Goal: find the thickness of a film with (001) faces that gives ZrNi (Cmcm) a density of states near the Fermi level of 0.777 states/eV per atom, to within 0.010 states/eV per atom. Method: SCAN in GPAW 26.7.0. The atomic positions and cells were first relaxed with PBE. Runs are possible only at 6.1, 8.1, 10.2 and 12.2 Å.

The search begins at 8.1 Å, where the value is 0.822 states/eV per atom. Too high. With one point the direction is unclear. A second run at 12.2 Å gives 0.734 states/eV per atom.

The runs at 8.1 Å and 12.2 Å lie on opposite sides of the target. A setting between them, 10.2 Å, gives 0.772 states/eV per atom. That is close enough to 0.777 states/eV per atom. We stop here.